For MnCoNi2 (Pmmm), we look for the strain along [100] under uniaxial stress at which the uniaxial stress equals -1.16 GPa within 0.20 GPa. Each run uses MEAM in LAMMPS 22 Jul 2025. The setting must come from the list -1, -0.5, +0.5 and +1 %, as these are the only values at which a run is possible.

The first run, at +1 %, gives 1.95 GPa. The value so far is too high. Since more stretching needs more tensile stress, the next run moves to -0.5 %, which gives -1.05 GPa. This lies within the tolerance, and the search ends after two runs.